The task is to identify which of 10 antimony-doped crystals that contain germanium has a substitution energy of 1.71 eV, within 0.06 eV. The substitution energy is calculated with PBE in VASP 6.6.1, one candidate at a time.

The table below lists the change in volume per atom of the candidates, taken from earlier calculations.

```
candidate,crystal structure,defect,change in volume (%)
GeSn2Te2S,P3m1,"Sb-doped, cell of 24 atoms",1.60
Si7Ge3,Imm2,"Sb-doped, cell of 30 atoms",1.26
Si3Ge,R-3,"Sb-doped, cell of 32 atoms",1.65
SiGe2C3,Cm,"Sb-doped, cell of 36 atoms",1.86
Si3GePb3C5,P3m1,"Sb-doped, cell of 36 atoms",-0.83
Pt4SiGe,C2/m,"Sb-doped, cell of 24 atoms",3.36
Si3Ge2,Cm,"Sb-doped, cell of 30 atoms",1.88
V6OsGe,Pm-3,"Sb-doped, cell of 32 atoms",1.42
Ge3N4,P6_3/m,"Sb-doped, cell of 28 atoms",3.54
Ti4Si3Ge,Fmmm,"Sb-doped, cell of 32 atoms",2.55
```

Since earlier results for antimony-doped crystals that contain germanium show a higher substitution energy mostly where the change in volume per atom is larger, the candidates are chosen with this in view. For Sb-doped V6OsGe, the first candidate, the substitution energy comes out as 0.93 eV. This is too low, so a crystal with a larger change in volume per atom is taken next. The choice is Sb-doped Si3Ge2, with a change in volume per atom of 1.88 %, and it gives 1.03 eV. The value is below the target. A larger change in volume per atom is therefore sought, and Sb-doped Ti4Si3Ge (2.55 %) is calculated next, giving 0.87 eV. The result for Sb-doped Ti4Si3Ge moved away from the target, contrary to the rule of thumb. The change in volume per atom is evidently not the only factor, and the search continues. As the result falls short of the target, the next candidate should have a larger change in volume per atom. Sb-doped Ge3N4, at 3.54 %, is chosen and yields 3.31 eV. A linear estimate from the last two results places the target near a change in volume per atom of 2.89 %. The nearest remaining candidate is Sb-doped Pt4SiGe, with 3.36 %, which yields 1.74 eV. Sb-doped Pt4SiGe meets the target with 1.74 eV, after five runs.